# Searching crystals that contain oxygen for a crystal with the wanted maximum zone-centre phonon frequency without LO shift

The question is which of 11 crystals that contain oxygen has a maximum zone-centre phonon frequency without LO shift of 574 cm⁻¹, within 20 cm⁻¹. I calculate the maximum zone-centre phonon frequency without LO shift with r2SCAN in the unnamed code, one candidate at a time. Earlier calculations give the mean nearest-neighbour distance for each candidate, listed below.

```
candidate   structure  mean nearest-neighbour distance (Å)
SiO2           rutile                                1.760
CaZnSi2O6        C2/c                                1.730
LiCoO2           R-3m                                1.956
NbAlO4           Pnc2                                1.882
Mg2ZnHgO4        P4mm                                2.055
SiGeO4           P2_1                                1.657
ZrTi2Pb3O9         Cm                                2.006
Cd2Ag3BiO6       C2/m                                2.116
ScBO3            R-3c                                1.528
Ti2O3            R-3c                                2.013
NbAlO4           C2/m                                1.859
```

The choice follows a trend from earlier results for crystals that contain oxygen: a larger mean nearest-neighbour distance mostly comes with a lower maximum zone-centre phonon frequency without LO shift.

For NbAlO4 (C2/m), the first candidate, the maximum zone-centre phonon frequency without LO shift comes out at 935 cm⁻¹. Since the result lies above the target, I pick Cd2Ag3BiO6, whose mean nearest-neighbour distance is larger at 2.116 Å. It gives 579 cm⁻¹. This meets the target 574 cm⁻¹ within the tolerance, and the search ends with this crystal.